Target: effective electron mass of 0.23 mₑ, tolerance 0.01 mₑ, among 10 crystals of space group Immm. Effective electron mass is computed per candidate, using r2SCAN in the unnamed plane-wave code.

Minimum direct gap of the candidates, from earlier calculations:

\begin{tabular}{lr}
\hline
candidate & minimum direct gap (eV) \\
\hline
Hf3SnO8 & 3.413 \\
YGa2N3 & 1.407 \\
SrCd2O3 & 1.142 \\
Li2PdSe2 & 1.194 \\
NaLiCu2O2 & 1.854 \\
NaLiCu2S2 & 2.106 \\
Si3GeO8 & 4.850 \\
NaLiCu2Se2 & 1.216 \\
YSc2In2N5 & 1.572 \\
HfTiGe2O8 & 2.015 \\
\hline
\end{tabular}

Among crystals of space group Immm, earlier results link a larger minimum direct gap to a larger effective electron mass in most cases. The search uses this to pick the next candidate. The first crystal calculated is Li2PdSe2, with an effective electron mass of 0.32 mₑ. Result too high. Next candidate SrCd2O3, minimum direct gap 1.142 eV, smaller than before. Result 0.23 mₑ. Match found after two runs: this is the crystal that was sought.